# Locating a specified band gap on the k-point mesh among crystals of space group P2/c

Which of 10 crystals of space group P2/c has a band gap on the k-point mesh of 0.47 eV within 0.07 eV? Candidates are calculated one at a time with PBE+U in VASP 6.6.1. A gap below 0.1 eV counts as zero.

Known formation energies of the candidates, from earlier calculations, are as follows.

```
candidate    formation energy (eV/atom)
RbV2FeO7                         -2.213
KV2NiO7                          -2.035
Na4Cr2Tl2O7                      -1.710
CaNi2O4                          -1.689
CsV2CrO7                         -2.373
RbV2NiO7                         -2.036
Cr4PbO9                          -1.838
Mn3GaNi2O8                       -1.785
NaVW2O8                          -2.311
NaV2NiO7                         -1.989
```

Within crystals of space group P2/c, earlier results link a higher formation energy to a smaller band gap on the k-point mesh in most cases. The selection relies on this.

1. Candidate 1: CsV2CrO7. Result: 2.19 eV.
2. Since the value exceeds the target, Cr4PbO9 is chosen next for its higher formation energy of -1.838 eV/atom. Result: 0.46 eV.

This crystal meets the target of 0.47 eV within tolerance. The search ends after two runs.